### Searching crystals that contain nitrogen for a given product of resistivity and mean free path

In this exercise I search 12 crystals that contain nitrogen for a product of resistivity and mean free path of 14.1 ×10⁻¹⁶ Ω m², within 0.2 ×10⁻¹⁶ Ω m², calculating one candidate at a time with PBEsol in VASP.

The table below lists the volume per atom of each candidate, taken from earlier calculations.

| candidate | volume per atom (Å³) |
|---|---|
| TiMoN (P3m1) | 11.96 |
| CdCo3N (Pm-3m) | 10.86 |
| HfMoN (P3m1) | 13.43 |
| TiNbCN (P3m1) | 10.51 |
| Zr2CN (P4/mmm) | 12.28 |
| ZrMo2CN2 (I4/mmm) | 10.73 |
| TaNb2CN2 (P3m1) | 10.84 |
| HfTi2CN2 (P-3m1) | 10.27 |
| TiTaCN (P3m1) | 10.53 |
| Nb2Cr2CN (P4mm) | 11.09 |
| ZrMoN (P3m1) | 13.80 |
| ZrHfCN (R3m) | 12.04 |

I choose the candidates using a trend from earlier results: among crystals that contain nitrogen, the product of resistivity and mean free path is mostly larger where the volume per atom is larger.

1. Starting with TiTaCN, I find 10.0 ×10⁻¹⁶ Ω m².
2. I need a higher value, so I go to a crystal with a larger volume per atom. For Zr2CN, with 12.28 Å³, I get 11.3 ×10⁻¹⁶ Ω m².
3. The result is below the target. I therefore choose ZrMoN, with a larger volume per atom of 13.80 Å³, and get 14.6 ×10⁻¹⁶ Ω m².
4. The last two results, joined by a straight line, point to a volume per atom of about 13.57 Å³. I pick HfMoN, the nearest remaining candidate with 13.43 Å³, which gives 14.2 ×10⁻¹⁶ Ω m².

With this result I have found the crystal I was looking for.